# Pressure as a route to a target density in Sn2TeSe (R-3m)

This search looks for the pressure at which the density of Sn2TeSe (R-3m) equals 6.683 g/cm³, to within 0.060 g/cm³. All runs are done with PET-OMat-S in UPET 0.3.1. Runs can only be done at 0, 1.5, 3 and 6 GPa.

At 0 GPa, the first value is 6.106 g/cm³. So far the result is too low. It is known that pressure raises the density. This points to 3 GPa as the next setting, which gives 6.495 g/cm³. The last step went the right way but not far enough. The next run, further on at 6 GPa, gives 6.806 g/cm³. The search ends without a match. Between 3 GPa and 6 GPa, two adjacent settings, the result passes 6.683 g/cm³, yet neither lands within the tolerance. 6 GPa comes closest, giving 6.806 g/cm³. Interpolating linearly between them gives a setting of about 4.8 GPa.